Which of 14 crystals of space group P4mm had a shear modulus of 64.13 GPa, within 6.00 GPa? To find out, we calculated the shear modulus of one candidate at a time, using PBE in VASP 6.6.1. Earlier calculations had given us the volume per atom for each candidate. The table below lists them.

```
candidate	volume per atom (Å³)
ScAl2GaN4	9.674
WMoSi2Ge2	14.513
K2Na2PBr	31.676
PbTiO3	14.053
MnAlCoCu	12.574
FeNiPtMo	13.556
NbCr2MoN2	10.963
Cs2Li2Br3Cl	33.515
K2Ca2AsP	32.883
Li2TaNbO6	12.746
AlAgPtIr	15.473
CoPdSiGe	13.705
AlCoAgPt	14.437
Hf2Sn2PI	22.741
```

Among crystals of space group P4mm, a larger volume per atom had mostly gone together with a lower shear modulus in earlier results. This pattern helped us decide which candidate to try.

We began with CoPdSiGe and obtained a shear modulus of 42.33 GPa. Since the value was too low, the next candidate needed a smaller volume per atom. We took NbCr2MoN2 (10.963 Å³), which gave 148.92 GPa. From a linear estimate through the last two points, the target lay near a volume per atom of 13.144 Å³. The nearest candidate left was Li2TaNbO6, with 12.746 Å³. Its result was 62.04 GPa. Its result fell within the tolerance of the target, and we ended the search after three runs.